We look for the uniaxial strain along z that brings the volume per atom of Sc (hcp) to 25.25 Å³ (tolerance 0.05 Å³), using PBE in the unnamed plane-wave code. Runs are possible only at -3, -2.5, -2, -1.5, -1, -0.5, 0, +0.5, +1, +2, +2.5 and +3 %.

Starting at 0 %, the calculation returns 24.72 Å³. The value so far is too low. Since stretching a crystal usually gives it more volume, the next run uses +0.5 %. It gives 24.84 Å³. A linear estimate places the target at about +2.21 %. Since +2 % is the nearest available setting, the next run uses it and gives 25.22 Å³. With this result inside the tolerance, the search ends. It takes three runs in all.